We seek, among 15 films that contain tin, a crystal with a band gap of 2.05 eV to within 0.08 eV. Each candidate is calculated in turn with r2SCAN, using the unnamed plane-wave code.

For each of the candidates, the mean nearest-neighbour distance has been determined in previous calculations. The values are as follows.

\begin{tabular}{lrrr}
\hline
candidate & crystal structure & film & mean nearest-neighbour distance (Å) \\
\hline
SnO2(100) & rutile & 14.5 Å & 2.04 \\
SnSiO4(010) & Cmmm & 9.6 Å & 1.84 \\
GeSn3C2(11-20) & P3m1 & 3.8 Å & 2.16 \\
Cu3AuSn4(10-10) & P-3m1 & 3.6 Å & 2.58 \\
Th2Sn3Pb3(111) & – & 11 Å, Sn at the surface & 3.23 \\
Hf5Sn6Pb4(0001) & – & 13 Å, Pb at the surface & 2.95 \\
Pd3Sn(311) & Cu3Au type & 3.6 Å & 2.70 \\
Nb4Sn3(101) & I4/mmm & 7.0 Å & 2.76 \\
Ti3Sn(10-10) & P6\_3/mmc & 10.1 Å & 2.84 \\
BeAg2SnS4(100) & I-4 & 8.4 Å & 2.21 \\
Ba6Sn3Pb3Se4O14(100) & – & 9 Å, Se at the surface & 2.25 \\
Sn3N4(0001) & P6\_3/m & 5.2 Å & 2.00 \\
Si3GeSnC3(11-20) & P3m1 & 6.7 Å & 1.93 \\
ThPdSn(110) & half-Heusler & 9.5 Å & 2.81 \\
CoSn2(101) & I4/mcm & 10.2 Å & 2.61 \\
\hline
\end{tabular}

Earlier results for films that contain tin show that those with a larger mean nearest-neighbour distance mostly have a smaller band gap. This guides the choice among the candidates.

A first calculation, for Hf5Sn6Pb4(0001), gives 0.00 eV. Since the result falls short of the target, we turn to a smaller mean nearest-neighbour distance and take SnSiO4(010), with 1.84 Å, which gives 2.03 eV. The value lies within the tolerance, so this is the crystal the search was meant to find.